Biaxial strain in the (001) plane as a route to a target band gap in PbSe (rock salt)

For PbSe (rock salt), the aim is a band gap of 0.268 eV, within 0.007 eV, and the biaxial strain in the (001) plane needed for it is sought through calculations with PBEsol+SOC in VASP. Runs could be performed at -2.4, -1.6, -0.8 and 0 % and at no other settings.

The search begins at -2.4 %, which gives 0.355 eV. With the first run placed at the extreme end of the range and its result too high, the search could only move in one direction. -0.8 % was therefore tried next, giving 0.270 eV. Since this is within the tolerance of the target value, the search was complete after two runs.